# Search over strain along [100] under uniaxial stress for a target density of CeAlGe (I4_1md)

The target was a density of 5.918 g/cm³ for CeAlGe (I4_1md), with a tolerance of 0.006 g/cm³, and the setting to find was the strain along [100] under uniaxial stress. All runs used SevenNet-l3i5 in SevenNet. The set of settings open to calculation was -3, -1.5, 0, +1.5 and +3 %, and nothing else.

At 0 %, the first result was 5.937 g/cm³. The result so far was too high, and stretching a crystal usually lowers its density. That pointed to +3 % as the next setting, which gave 5.875 g/cm³.

The last two runs, joined by a straight line, pointed to about +0.9 %. The closest setting I could use was +1.5 %, and it gave 5.906 g/cm³. I stopped once it was clear that no setting would work. 0 % and +1.5 % are neighbours, and their results enclosed 5.918 g/cm³, but neither came within the tolerance. A straight line through the two results crosses the target at about +0.9 %. The closest actual result was 5.906 g/cm³, for +1.5 %.